Using PBE0 in PySCF, we searched for the pressure that brings the band gap of Si6GeSn (P-42m) to 1.380 eV, with a tolerance of 0.007 eV. The geometries entering these calculations come from an earlier relaxation with PBEsol. Our runs are restricted to 0, 1.5, 3 and 6 GPa, which means any answer must come from among these points.

At 0 GPa, the first calculation returned 1.441 eV. After the first run, made at an extreme of the range, came out too high, the direction of the search was fixed, and the following run at 1.5 GPa produced 1.398 eV. Because the last step was too short, we took the next one further in the same direction, to 3 GPa, and obtained 1.363 eV. With the neighbouring settings 1.5 GPa and 3 GPa bracketing the target of 1.380 eV but neither result within the tolerance, the search concluded without success. Of the two, 3 GPa came nearest, at 1.363 eV. Linear interpolation between them gives an estimate of about 2.3 GPa.